The target for Mg3AsP (Pmm2) is a band gap of 1.173 eV, within 0.010 eV. The setting to find is the biaxial strain in the (001) plane, and PW91 calculations in FLEUR MaX-R8.1 are used for it. Before the calculations, each structure was relaxed with PBEsol. The choice is limited to 0, +1, +2 and +3 %. Settings in between can't be run.

At 0 %, the result is 1.248 eV. Too high on the first run, at the edge of the range. Only one direction is left to search. With +1 %, the result is 1.168 eV. Close enough to the target of 1.173 eV. The search ends after two runs. An interpolation between the runs suggests that 1.173 eV is hit exactly at about +0.94 %.